The aim was to identify, among 10 sulfur-doped crystals, a crystal whose change in volume per atom equals −1.137 % to within 0.200 %. Calculations at the PBE level were run with VASP for one candidate at a time. Values of distance to the site's neighbours from earlier calculations are collected below for all candidates.

| candidate | crystal structure | defect | mean distance to neighbours (Å) |
|---|---|---|---|
| Ta2NbN3 | P-6m2 | S-doped, cell of 24 atoms | 2.350 |
| SiGe5N8 | R-3m | S-doped, cell of 28 atoms | 2.269 |
| RbLaO2 | R-3m | S-doped, cell of 28 atoms | 2.911 |
| PtAs2 | Pa-3 | S-doped, cell of 24 atoms | 2.495 |
| Ga2AsP | P3m1 | S-doped, cell of 36 atoms | 2.510 |
| Mg2SiGeN4 | Pc | S-doped, cell of 32 atoms | 2.323 |
| Mg6SnPbO2 | Fm-3m | S-doped, cell of 30 atoms | 2.463 |
| MgCd2Se3 | P3m1 | S-doped, cell of 24 atoms | 2.585 |
| GaAlSb2 | P-4m2 | S-doped, cell of 32 atoms | 2.560 |
| Ta2AlMoN2 | P4mm | S-doped, cell of 24 atoms | 2.438 |

For sulfur-doped crystals, it was found earlier that the change in volume per atom is mostly smaller where the distance to the site's neighbours is larger. This trend is used in selecting candidates. A first calculation for S-doped Ta2AlMoN2 gave 3.967 %. A result above the target was obtained, so S-doped MgCd2Se3 was selected, having a larger distance to the site's neighbours of 2.585 Å. The calculation gave −1.127 %. This crystal meets the tolerance and is recorded as the result of the search, which required two runs.